Which of 10 films that contain tellurium has an electron affinity of 3.95 eV, within 0.03 eV? The electron affinity is calculated for one candidate at a time with PBE in CP2K 2026.2. The crystal structures were relaxed beforehand with PBEsol. Earlier calculations provide the band gap for every candidate, as shown below.

| candidate | crystal structure | film | band gap (eV) |
|---|---|---|---|
| Cd2Hg3Te3Se2(100) | Imm2 | 6.8 Å | 1.0 |
| Zn5Te4Se(100) | I-4 | 18.9 Å | 1.2 |
| Sc2GeTe2Se2(100) | Imm2 | 8.4 Å | 0.5 |
| Pb4TeSe2S(110) | P4mm | 9.2 Å | 0.5 |
| SnPbTeSe(11-20) | R3m | 6.6 Å | 0.3 |
| Cd2TeSe(11-20) | P3m1 | 4.4 Å | 2.4 |
| AgSbTe2(11-20) | R-3m | 4.3 Å | 0.7 |
| Ge2Sb2Te5(010) | Cm | 12.0 Å | 0.4 |
| GeSnTeSe(010) | Cm | 10.4 Å | 0.5 |
| Zn2TeSe(100) | Pmn2_1 | 8.3 Å | 2.2 |

Earlier results for films that contain tellurium show that those with a larger band gap mostly have a smaller electron affinity, which guides the choice of candidates.

Cd2TeSe(11-20) is taken first and gives 3.09 eV. To raise the result, AgSbTe2(11-20), with a smaller band gap of 0.7 eV, is calculated next: 3.54 eV. Too low, so the search turns to a smaller band gap, choosing SnPbTeSe(11-20) (0.3 eV), which gives 3.97 eV. This meets the target of 3.95 eV within the tolerance, so the crystal is the one looked for.